The question was at which biaxial strain in the (0001) plane the minimum direct gap of AlGa2In3P6 (P3m1) comes to 0.785 eV, within 0.010 eV. I answered it by calculations with PBEsol in VASP. Runs are possible only at the following settings: -2.4, -1.2, 0, +1.2 and +2.4 %.

The first run, at +2.4 %, gave 0.575 eV. +1.2 % was tried next, because the first run, made at the end of the range of settings, gave a value that was too low and left candidates on one side only. It gave 0.654 eV. The last two runs, joined by a straight line, suggest about -0.8 %. At -1.2 %, the nearest setting available, the result was 0.791 eV. As this is within the tolerance, no further runs were needed. The search took three runs in total.

For completeness, the table below gives every run, in the order in which it was carried out.

| strain (%) | minimum direct gap (eV) |
|---|---|
| 2.4 | 0.575 |
| 1.2 | 0.654 |
| -1.2 | 0.791 |